We look for the biaxial strain in the (11-20) plane at which AlInAsP (R3m) has a band gap of 0.779 eV. A result within 0.010 eV of this counts as a match. All runs use PBE in VASP. It helps to know from the start that runs are possible only at -0.8, 0, +0.8 and +1.6 % and at no setting in between.

To start, we run the calculation at 0 %. It gives 1.036 eV. The value is above the target. With only one result, we do not yet know which direction lowers it, so we try +0.8 % next and get 0.910 eV. If we draw a straight line through the last two results, it meets the target at roughly +1.63 %. We take the closest available setting, +1.6 %, and get 0.779 eV. We have reached 0.779 eV within the tolerance, and the search ends here.